At which biaxial strain in the (100) plane does the band gap of AlGaO3 (Cm) come to 3.230 eV, within 0.006 eV? We answer this with PBE calculations in CP2K 2026.2. We take the crystal structures as relaxed with PBEsol and do not relax them again. Runs are available at -2.25, -1.5, -0.75 and 0 % and at no other setting.

The search begins at 0 %, which gives 3.147 eV.

Because the first run sits at an extreme setting and falls short of the target, every remaining candidate lies on one side of it. The next run uses −0.75 % and yields 3.190 eV.

The last two runs define a straight line that hits the target at about −1.45 %. We calculate at the nearest available setting, −1.5 %, which gives 3.233 eV.

The result lies within the tolerance, which ends the search after three runs.